**Selecting a crystal by electron affinity among films that contain tin**

SCAN calculations in VASP are run one candidate at a time to find which of 12 films that contain tin has an electron affinity of 3.116 eV, within 0.100 eV. The crystal structures had been relaxed with r2SCAN before these calculations.

Values of the band gap from earlier calculations are collected below for all candidates.

```
candidate,crystal structure,film,band gap (eV)
Sn2Pb3S5(010),C2/m,11.7 Å,1.44
ZnSnAs2(110),I-42d,4.1 Å,1.01
KSn2AsBr2(11-20),P-6m2,8.3 Å,0.77
Ba2SnPbO6(100),I4/m,11.8 Å,0.48
Si3Sn(100),P2/m,"5.7 Å, H-capped",1.49
Ge2SnN4(010),P2_1/m,8.0 Å,0.43
Cd2Sn3O8(100),C2/m,10.6 Å,2.15
SiSn(010),Imm2,"11.1 Å, H-capped",0.93
CdSnAs2(110),I-42d,8.6 Å,0.78
Si4GeSn(11-20),P3m1,"4.0 Å, H-capped",2.27
SrAlSnH(11-20),P3m1,8.9 Å,0.52
Sr2TiSnO6(100),I4/m,11.2 Å,3.07
```

Earlier results for films that contain tin show that those with a larger band gap mostly have a smaller electron affinity, and this guides the choice.

SiSn(010) is the first candidate. Its electron affinity is 3.820 eV. Too high. Next comes Sn2Pb3S5(010), whose band gap is larger at 1.44 eV, and it gives 3.069 eV. Here the result falls within the tolerance, identifying this crystal as the one looked for.